# Finding the biaxial strain in the (111) plane that gives TaCo3 (Cu3Au type) a desired Fermi velocity

To find out which biaxial strain in the (111) plane gives TaCo3 (Cu3Au type) a Fermi velocity of 2.56 ×10⁵ m/s, within 0.02 ×10⁵ m/s, we carry out a series of PBE calculations in CP2K. Before these calculations, all structures were relaxed with PBEsol. Calculations are available only at the following settings: -3, -1.5, 0, +1.5 and +3 %.

The first run, at 0 %, gives 2.66 ×10⁵ m/s. The value is too high, and the direction to move is not yet known, so a second run follows at +3 %. It yields 2.46 ×10⁵ m/s.

The last two runs, joined by a straight line, suggest about +1.5 %. We therefore try +1.5 %, the nearest available setting, which gives 2.56 ×10⁵ m/s. That is close enough to the target of 2.56 ×10⁵ m/s, and the search stops.